At which share of C replaced by Ge does SnC (zinc blende) reach a density of 6.526 g/cm³, within 0.060 g/cm³? Runs with PBEsol in GPAW answer this. The grid of settings is fixed at 0, 25, 50, 75 and 100 %, so every run has to use one of these.

At 50 % the result is 6.196 g/cm³.

The value is below target. To find the direction, a second run at 25 % gives 6.499 g/cm³.

This is within tolerance of the target, so the search ends.